# Screening of films with (001) faces for a target electron affinity

The electron affinity of 9 films with (001) faces is computed candidate by candidate at the PBE level in Quantum ESPRESSO 7.5 until a value of 3.5 eV within 0.1 eV is obtained. Below, the candidates are given with the band gap known from earlier calculations.

| candidate | crystal structure | film | band gap (eV) |
|---|---|---|---|
| Ta3N5(001) | Cmcm | 20.7 Å | 1.3 |
| SnSiO4(001) | P2_1 | 9.4 Å | 2.5 |
| SrCO3(001) | Pnma | 4.3 Å | 3.6 |
| LuScO3(001) | – | 12 Å, O at the surface | 4.0 |
| HfTiO4(001) | C2/m | 19.6 Å | 3.2 |
| AlGaO3(001) | C2/m | 11.2 Å | 1.4 |
| ZnP2O6(001) | C2/c | 9.5 Å | 2.5 |
| BaWO4(001) | I4_1/a | 6.5 Å | 4.6 |
| CrO2(001) | P4_2/mnm | 5.8 Å | 0.7 |

In previous results for films with (001) faces, the band gap and the electron affinity tend to move in opposite directions, so a larger band gap is taken to indicate a smaller electron affinity when candidates are selected.

The search begins with CrO2(001), for which an electron affinity of 5.7 eV is calculated.

The value exceeds the target, so a candidate with a larger band gap is chosen. For ZnP2O6(001) (2.5 eV), 4.8 eV is obtained.

The result lies above the target, and the next candidate is therefore SrCO3(001), whose band gap is larger at 3.6 eV. A value of 1.3 eV is obtained.

Linear estimation based on the last two results indicates a band gap of roughly 2.9 eV. The candidate nearest to this, HfTiO4(001) at 3.2 eV, results in 3.5 eV.

This result is within the tolerance, so this crystal was identified as the one sought.